## Which of the crystals that contain strontium meets the refractive index requirement

Among 11 crystals that contain strontium, we look for one whose refractive index equals 2.279 within 0.040. Quantum ESPRESSO calculates the refractive index at the PBEsol level for one candidate at a time.

For each candidate, the band gap is known from earlier calculations and appears in the following table.

```
candidate          band gap (eV)
SrCaTi2O6 (I-42m)          2.234
Sr2OsH6 (Fm-3m)            2.343
Sr2H2BrCl (P4mm)           3.667
SrCaBrN (P2/m)             1.925
SrCa2Te3 (P-3m1)           1.360
Sr2HN (P-3m1)              1.743
SrCa3Se4 (Pm-3m)           1.911
BaSrF4 (P4/nmm)            6.681
SrHgO2 (R-3m)              2.453
SrCdF4 (R-3m)              4.065
BaSrHN (Cm)                1.820
```

Within crystals that contain strontium, a larger band gap mostly means a lower refractive index, as earlier results show. This trend steers the selection.

We start with SrCa3Se4, which gives 2.397. Too high. The next choice is SrHgO2, with a larger band gap of 2.453 eV, and it returns 1.951. A straight line through the last two results puts the target at a band gap of about 2.054 eV. The closest remaining candidate is SrCaBrN, at 1.925 eV, and it gives 2.253. This crystal satisfies the target of 2.279 within the tolerance, and the search closes after three runs.